# Searching among crystals of two elements for a crystal with a given transverse speed of sound

Problem: which of 9 crystals of two elements has a transverse speed of sound of 1.2 km/s, within 0.1 km/s? I calculate the transverse speed of sound with MACE-MPA-0 in MACE 0.3.16, one candidate at a time. From earlier calculations, the candidates have the following volumes per atom.

```
candidate	volume per atom (Å³)
Co2Cu (C2/m)	11.299
Ta5Nb (R-3m)	18.779
GaPt3 (Cu3Au type)	15.326
CoCu (P4/nmm)	11.526
WMo (Cmmm)	15.840
Cu2Mo (P6/mmm)	13.007
Zr3C (P6_322)	18.838
CsBi2 (cubic Laves)	39.187
LaSm (R-3m)	35.448
```

Among crystals of two elements, a larger volume per atom has mostly gone with a lower transverse speed of sound in earlier results, and this guides my choice.

I begin with Cu2Mo and get a transverse speed of sound of 2.9 km/s. Too high. I move to a larger volume per atom and choose CsBi2 (39.187 Å³), which gives 1.2 km/s. The result is within the tolerance, so this is the crystal I wanted.